We require a crystal, from 10 crystals that contain calcium, whose mean nearest-neighbour distance is 1.9268 Å (tolerance 0.0300 Å). Each candidate is calculated in turn with SevenNet 0.13.0 at the SevenNet-l3i5 level.

The mean atomic mass of each candidate is already known and is listed below.

| candidate | structure | mean atomic mass (u) |
|---|---|---|
| CaMgGe | half-Heusler | 46 |
| CaMnF4 | I4/mcm | 29 |
| Ba4CaO5 | I4/m | 67 |
| CaFe2As2 | I4/mmm | 60 |
| Ca4Nb2O9 | P-3m1 | 33 |
| Ca4Te3Se | Pm-3m | 78 |
| CaZrPd2Sn2 | R3m | 97 |
| CaLi2GeO4 | I-42m | 24 |
| CaNb2PbO6 | P4mm | 53 |
| BaCaZr2O6 | Cmmm | 46 |

Among crystals that contain calcium, a higher mean atomic mass has generally gone with a larger mean nearest-neighbour distance in earlier results, and the search is steered accordingly.

The first calculation, for Ca4Te3Se, yields 3.1472 Å. Since the value is too high, the search moves to a lower mean atomic mass and takes CaMnF4 (29 u), which yields 2.1771 Å. The value exceeds the target. We therefore moved to CaLi2GeO4, whose mean atomic mass is lower at 24 u, and obtained 1.9097 Å. This crystal meets the requirement, and no further candidates need checking.